## Finding the strain along [1-100] under uniaxial stress that gives Zn3CdSe2S2 (P3m1) the wanted volume per atom

At which strain along [1-100] under uniaxial stress does the volume per atom of Zn3CdSe2S2 (P3m1) come to 22.289 Å³, within 0.020 Å³? Calculations with SevenNet-0+D3(BJ) in SevenNet 0.13.0 answer this. Runs are possible at -2.4, -1.2, 0, +1.2 and +2.4 % and at no other setting.

Starting at 0 %, the calculation gives 22.413 Å³. The value so far is too high. Since stretching a crystal usually gives it more volume, the next run moves to -2.4 %, which gives 22.232 Å³.

A straight line through the last two runs reaches the target at about -1.6 %. The nearest available setting is -1.2 %, which gives 22.325 Å³. The search ends without a setting inside the tolerance. Settings -2.4 % and -1.2 % are neighbours, and their results bracket 22.289 Å³ without either falling within range. Of the two, -1.2 % comes closest with 22.325 Å³. Interpolating linearly between them puts the target at about -1.7 %.

A complete record of the runs, kept in the order in which they were made, is given below.

```
strain (%)  volume per atom (Å³)
0                         22.413
-2.4                      22.232
-1.2                      22.325
```